## Search over biaxial strain in the (100) plane for a set volume per atom in Ti2CN (P4/mmm)

This brief seeks the biaxial strain in the (100) plane that brings the volume per atom of Ti2CN (P4/mmm) to 9.586 Å³ within 0.009 Å³, using GFN1-xTB in tblite 0.8.0. The available settings are limited to 0, +0.5, +1 and +1.5 %.

Starting at 0 % gives 9.528 Å³. +1 % is chosen next because the value is too low and stretching a crystal usually gives it more volume. It gives 9.642 Å³. The straight line through the two most recent runs meets the target at about +0.51 %. At +0.5 %, the nearest setting, the result is 9.585 Å³. This is within the tolerance, so the search ends.